Which of 8 crystals of space group P4_2/mmc that contain oxygen has a formation energy of -2.8182 eV/atom, within 0.0800 eV/atom? We calculate the formation energy for one candidate at a time, with PBEsol in Quantum ESPRESSO.

The table shows the mean nearest-neighbour distance for each candidate. These values come from earlier calculations.

| candidate | mean nearest-neighbour distance (Å) |
|---|---|
| NiO | 1.863 |
| FeO | 1.885 |
| BaZrNbPbO6 | 2.201 |
| SbO2F | 1.943 |
| LaTiAlPbO6 | 2.076 |
| KSrZrNbO6 | 2.168 |
| CuO | 1.928 |
| BaSrScTaO6 | 2.166 |

The mean nearest-neighbour distance helps us here. In earlier results for crystals of space group P4_2/mmc that contain oxygen, crystals with a larger mean nearest-neighbour distance mostly had a lower formation energy.

The first candidate is FeO. Its formation energy comes out as -0.9748 eV/atom. The result is too high. A crystal with a larger mean nearest-neighbour distance should help. We choose LaTiAlPbO6, at 2.076 Å, and get -2.8741 eV/atom. That is close enough. LaTiAlPbO6 gives -2.8741 eV/atom, which matches the target of -2.8182 eV/atom.